Finding the right share of O replaced by S for a target lattice parameter a of MgO (P4_2/mnm)

We want to find the share of O replaced by S at which MgO (P4_2/mnm) has a lattice parameter a of 6.694 Å, to within 0.060 Å. The calculations use LDA in VASP. Keep in mind that the runs are limited to 0, 37.5, 50 and 100 %.

Starting at 37.5 %, we obtain 5.966 Å. This lies below the target. To see which way the value moves, we run at 100 % as well and get 6.732 Å. This is within the tolerance, and no further runs are needed. Between the runs, interpolation suggests 6.694 Å is reached precisely at about 96.9 %.